Here we search for one setting. What strain along the line at right angles to a shortest lattice vector under uniaxial stress brings the band gap of Bi3Sb3Te6Se2S (single layer) to 0.97 eV? We accept any result within 0.01 eV. The runs use GPAW 26.7.0 with PBE. Keep in mind that we cannot pick any setting we like. Runs exist for 0, +1.5, +3 and +4.5 % and nothing else.

We start at +1.5 %. The result is 0.91 eV. Too low. We need a second point to see which way the value moves. At 0 % it is 0.97 eV. This is within the tolerance, and the search ends. In total we made two runs.